## Screening crystals that contain molybdenum for a given formation energy

Sought: a crystal among 13 crystals that contain molybdenum with a formation energy of −0.588 eV/atom, to within 0.030 eV/atom. Calculations use optB88-vdW in VASP, one candidate after another. Already available for each candidate is its mean atomic mass, as follows.

```
candidate          mean atomic mass (u)
VMoN2 (P312)                       43.7
TaMo (CsCl type)                  138.4
MoPb2 (P6_222)                    170.1
NiPtMo2 (P2/m)                    111.4
AlWMo (I4mm)                      102.3
WMoS4 (Pm)                         68.0
W2Mo (I4/mmm)                     154.5
MnAlMo (I4mm)                      59.3
TaWMoN3 (R3)                       83.8
CoMo (Pmma)                        77.4
MoN (P6_3/mmc)                     55.0
WMo (CsCl type)                   139.9
TiNbMo2 (Heusler)                  83.2
```

Earlier results for crystals that contain molybdenum link mean atomic mass and formation energy: where the mean atomic mass is higher, the formation energy is mostly higher. This rule guides the search.

1. The first calculation, for TaMo, gives −0.190 eV/atom.
2. The result is too high. Next is AlWMo, whose mean atomic mass is lower at 102.3 u, and it gives −0.075 eV/atom.
3. With AlWMo, the result moves away from the target despite its mean atomic mass. The rule of thumb is only a guide, and the search continues. Since the value is too high, MnAlMo follows, with its lower mean atomic mass of 59.3 u. The result is −0.232 eV/atom.
4. That lies above the target. Choosing a lower mean atomic mass leads to VMoN2, at 43.7 u, which gives −0.930 eV/atom.
5. The last two results, joined by a straight line, suggest a mean atomic mass of about 51.3 u. Among the remaining crystals, MoN at 55.0 u is closest. It gives −0.594 eV/atom.

This crystal meets the target within the tolerance, which ends the search.